### Ga3AsPN (P3m1): volume per atom against biaxial strain in the (11-20) plane

Which biaxial strain in the (11-20) plane gives Ga3AsPN (P3m1) a volume per atom of 18.673 Å³, within 0.040 Å³? This is found by calculation, with PBEsol in VASP. Calculations are limited to 0, +1.2, +2.4 and +3.6 %.

The first run, at 0 %, gives 17.892 Å³. +1.2 % is tried next because the value so far is too low and stretching a crystal usually gives it more volume. The result is 18.160 Å³. On a linear estimate the target lies at about +3.5 %. The nearest setting that can be used is +3.6 %. It gives 18.697 Å³. The result is within the tolerance. The search is complete after three runs.

Table of runs, in order of calculation.

```
strain (%)	volume per atom (Å³)
0	17.892
1.2	18.160
3.6	18.697
```